### Finding the pressure at which KHf2AsO6 (Amm2) reaches a given volume per atom

Consider KHf2AsO6 (Amm2). Calculations with PET-MAD-S 1.6+D3(BJ) in UPET are used to find the pressure at which its volume per atom equals 13.49 Å³, to within 0.04 Å³. Runs are available only at 0, 3, 6 and 9 GPa, and no intermediate settings may be used.

At 6 GPa, the starting point, the result is 13.27 Å³.
At this stage the value is too low. It is known that pressure lowers the volume per atom, and so the setting 3 GPa should bring the value closer to the target. The run gives 13.51 Å³.
This is within the tolerance of the target, so the search ends here.
An interpolation between the runs places the exact value of 13.49 Å³ at about 3.25 GPa.